The objective was a band gap of 1.6 eV, within 0.1 eV, from one of 10 crystals that contain phosphorus. Candidates were calculated one after another in SIESTA with BLYP. The crystal structures had been relaxed with r2SCAN beforehand. Known values of the mean atomic mass for the candidates are tabulated below.

```
candidate,mean atomic mass (u)
Na2Mg2SbP (Cm),41
Ta3NbAs2P2 (Cm),106
CdPbP2 (I-42d),95
SrCaCd4P4 (C2/m),70
NaMgP (P6_3mc),26
Zn2PN3 (Cmc2_1),34
Al2AsP (P3m1),40
WMoAs2P2 (Cm),82
SrMnPF (P4/nmm),48
MnPbPF (P4/nmm),78
```

The candidates were ordered using a trend found in earlier results for crystals that contain phosphorus: those with a higher mean atomic mass mostly had a smaller band gap.

The first candidate was MnPbPF, with a band gap of 0.0 eV. Too low. The next candidate, Zn2PN3, had a lower mean atomic mass (34 u) and gave 3.1 eV. A linear estimate from the last two results placed the target near a mean atomic mass of 55 u. The closest remaining candidate, SrMnPF at 48 u, returned 0.0 eV. A straight line through the last two results put the target at a mean atomic mass of about 41 u. Of the remaining candidates, Na2Mg2SbP came nearest (41 u) and gave 0.5 eV. Since the value fell short of the target, Al2AsP was chosen for its lower mean atomic mass of 40 u. The result was 1.6 eV. This crystal satisfied the criterion, and the search was closed.